# Setting the density of LiMgP (half-Heusler) by adjusting the share of P replaced by As

Aim: find the share of P replaced by As at which LiMgP (half-Heusler) has a density of 2.229 g/cm³, within 0.040 g/cm³, using rev-vdW-DF2 in CP2K 2026.2. Calculations can be done at 0, 25, 50 and 75 % and at no other settings.

A first run at 75 % yields 2.724 g/cm³. Because the first run already sits at the end of the available range and its result is too high, the search continues on the one remaining side with 25 %, which yields 2.201 g/cm³.

This is within tolerance of the target, so the search ends. An interpolation between runs gives about 27.7 % for exactly 2.229 g/cm³.